## Which of the elemental crystals has the required maximum zone-centre phonon frequency without LO shift

In this exercise, the maximum zone-centre phonon frequency without LO shift of 12 elemental crystals is calculated candidate by candidate with PET-OMAD-S in UPET 0.3.1, until one is found at 1314.36 cm⁻¹ within 20.00 cm⁻¹.

For each candidate, the volume per atom has already been calculated. The table gives these values.

```json
[
  {"candidate": "C (Ia-3)", "volume per atom (Å³)": 5.506},
  {"candidate": "Sn (Cmcm)", "volume per atom (Å³)": 37.634},
  {"candidate": "Cu (R-3m)", "volume per atom (Å³)": 11.330},
  {"candidate": "Rb (hcp)", "volume per atom (Å³)": 86.470},
  {"candidate": "Te (P3_121)", "volume per atom (Å³)": 31.826},
  {"candidate": "Os (hcp)", "volume per atom (Å³)": 13.875},
  {"candidate": "Si (diamond)", "volume per atom (Å³)": 20.048},
  {"candidate": "Ga (Cmce)", "volume per atom (Å³)": 19.083},
  {"candidate": "Bi (I4_1/amd)", "volume per atom (Å³)": 32.335},
  {"candidate": "Se (P3_221)", "volume per atom (Å³)": 23.958},
  {"candidate": "Ti (P6/mmm)", "volume per atom (Å³)": 16.452},
  {"candidate": "Sr (hcp)", "volume per atom (Å³)": 52.112}
]
```

Earlier results for elemental crystals show that those with a larger volume per atom mostly have a lower maximum zone-centre phonon frequency without LO shift. This guides the choice of the next candidate.

The first calculation, for Rb, yields a maximum zone-centre phonon frequency without LO shift of 56.43 cm⁻¹. The result falls short of the target. We therefore turn to C, whose volume per atom is smaller at 5.506 Å³, and obtain 1322.69 cm⁻¹. This crystal is therefore the one sought, and the search ends here.